Which pressure gives Nb5CN4 (R-3m) a lattice parameter c of 38.0726 Å, within 0.0100 Å? Runs with PBEsol in VASP 6.6.1 settle it. You can run the calculation at 0, 1.5, 3 and 6 GPa, but at no other setting.

A first calculation at 3 GPa yields 38.0202 Å. So far the result is too low, and pressure usually shortens the lattice parameters. The search therefore moves to 0 GPa and obtains 38.1180 Å. From a straight line through the last two points, the target lies at about 1.4 GPa. At 1.5 GPa, the nearest available setting, the run gives 38.0710 Å. The result is close enough to 38.0726 Å, and the search ends here.